# Tuning the transverse speed of sound of BaS (rock salt) through the share of S replaced by Se

For BaS (rock salt), the goal is a transverse speed of sound of 2.266 km/s, with a tolerance of 0.020 km/s. The setting to vary is the share of S replaced by Se, and each run is a PBE calculation in VASP. The available runs cover 0, 25, 50, 75 and 100 % and nothing in between.

The search opens at 50 %, where the result is 2.233 km/s. The value is below the target. One point gives no direction, so we try 25 % next and get 2.312 km/s. The search ends without a match. The target, 2.266 km/s, falls between the results for 25 % and 50 %, two adjacent settings, yet both miss it by more than the tolerance. The nearest result is 2.233 km/s, from 50 %. Drawing a straight line between the two results puts the target at roughly 40 %.